### Finding the pressure that gives LiNbS2 (P6_3/mmc) a chosen minimum optical phonon frequency

Using VASP 6.6.1 with PBE, we search for the pressure at which the minimum optical phonon frequency of LiNbS2 (P6_3/mmc) equals 73.75 cm⁻¹ within 0.90 cm⁻¹. The runs are restricted to 0, 2, 4 and 8 GPa, and no other settings can be used.

The first calculation is made at 0 GPa and gives 57.17 cm⁻¹.
At the extreme setting the value is too low. With no setting further out to try, the search has to continue on the opposite side, and 2 GPa is the next candidate. Its result is 61.67 cm⁻¹.
A linear estimate from the last two runs puts the target at about 7.4 GPa. The nearest setting we can use is 8 GPa, giving 74.33 cm⁻¹.
That is within the tolerance, so the search finishes after three runs.